Target: a volume per atom of 33.01 Å³ for KCl (rock salt), within 0.80 Å³. Setting varied: share of Cl replaced by I. Each run is calculated with PBEsol in CP2K 2026.2. The workflow accepts 0, 25, 50, 75 and 100 % as settings and no others.

At 0 %, the first run yields 30.84 Å³. Only settings on one side of the first run remain, since that run sat at the end of the range and fell below the target. Running 25 % gives 34.77 Å³. Between 0 % and 25 % the result passes the target of 33.01 Å³, but both values stay outside the tolerance and no further setting is available. The best result is 34.77 Å³, at 25 %. A straight line through the two results reaches the target at about 14 %.